For AlCu2Ag2 (R3m), the strain along [0001] under uniaxial stress is sought at which the mean nearest-neighbour distance comes to 2.665 Å within 0.002 Å. The runs use EAM in LAMMPS 22 Jul 2025. Calculations are available only at the following settings: 0, +1.2, +2.4 and +3.6 %.

Starting at 0 %, the value comes out as 2.662 Å. The result is too low, and because stretching a crystal usually moves its atoms apart, the next setting is +2.4 %. It yields 2.681 Å. The target lies between the results at 0 % and +2.4 %, so the next run is at +1.2 %. It gives 2.671 Å. The search ends without a setting that meets the target. The settings 0 % and +1.2 % are adjacent, and their results enclose 2.665 Å, yet both lie outside the tolerance. Of the two, 0 % comes closest with 2.662 Å. Interpolating linearly gives about +0.4 %.